Problem: from 11 crystals of space group I-4 that contain oxygen, find a crystal with a minimum optical phonon frequency of 76.3 cm⁻¹ (tolerance 3.0 cm⁻¹). The minimum optical phonon frequency is computed with SevenNet-l3i5+D3(BJ) in SevenNet 0.13.0 for one candidate at a time. Values of mean nearest-neighbour distance, known from earlier calculations, are as follows for each candidate.

| candidate | mean nearest-neighbour distance (Å) |
|---|---|
| Hf2SiGeO8 | 1.791 |
| Zn4SiSnO8 | 1.847 |
| HfZn4SiO8 | 1.842 |
| ScBiO4 | 1.991 |
| LiPbBO4 | 1.637 |
| Zn4SiGeO8 | 1.785 |
| LaScNb2O8 | 1.972 |
| SiGeSn2O8 | 1.793 |
| LaYNb2O8 | 1.982 |
| LaLuNb2O8 | 1.978 |
| GaNO4 | 1.468 |

For crystals of space group I-4 that contain oxygen, earlier results suggest that a larger mean nearest-neighbour distance usually comes with a lower minimum optical phonon frequency, so the choice follows that trend.

1. The search begins with Zn4SiGeO8, and the result is 92.9 cm⁻¹.
2. The last value is too high. Choosing a larger mean nearest-neighbour distance leads to Zn4SiSnO8, with a mean nearest-neighbour distance of 1.847 Å, which gives 77.0 cm⁻¹.

This matches the target of 76.3 cm⁻¹ within the tolerance. The crystal sought has been found.